Using GPAW 26.7.0 with PBEsol, we change the biaxial strain in the (0001) plane for CuPtSn2 (P-3m1) until its Fermi velocity lies within 0.06 ×10⁵ m/s of 9.49 ×10⁵ m/s. The available settings are -1.6, -0.8, 0, +0.8 and +1.6 %, and no others.

A first calculation at 0 % yields 9.20 ×10⁵ m/s. Too low. With a single point the direction is unknown, so we try -0.8 %, which gives 9.52 ×10⁵ m/s. The result is close enough to 9.49 ×10⁵ m/s, and the search ends here. Exactly 9.49 ×10⁵ m/s would require about -0.725 %, by interpolation between the runs.